# Search for the thickness of a film with (001) faces that gives CaMgSi (Pnma) a target surface energy

At which thickness of a film with (001) faces does CaMgSi (Pnma) have a surface energy of 0.956 J/m²? A deviation of up to 0.001 J/m² is accepted. The search uses PBEsol calculations run in Quantum ESPRESSO. No runs can be made at settings other than 4.1, 8.2, 12.4 and 16.5 Å.

A first run at 4.1 Å gives 0.833 J/m².

Run 1 used the outermost setting. The value was below the target. Settings past this end do not exist. The search therefore continues inward with 12.4 Å. This run gives 0.953 J/m².

The last step went the right way but not far enough. The next run is at 16.5 Å, further on. It gives 0.956 J/m².

The tolerance is met. The search concludes with three runs in total.